**Determination of the pressure that yields a prescribed density in Sn (I4_1/amd)**

At which pressure does the density of Sn (I4_1/amd) come to 6.79 g/cm³, within 0.06 g/cm³? This is determined below with PBE in the unnamed code. The settings considered here are restricted to -2, -1, 0, 1.8, 9, 18 and 30 GPa.

An initial run is made at 0 GPa and results in 6.94 g/cm³. It is known that pressure raises the density. With the current value too high, the calculation was therefore repeated at -2 GPa, which yielded 6.62 g/cm³. From a straight line through the two most recent results, the target is expected at about -0.9 GPa. The run is made at -1 GPa, the nearest available setting, and gives 6.79 g/cm³. This lies within the tolerance, and the search was concluded after three runs.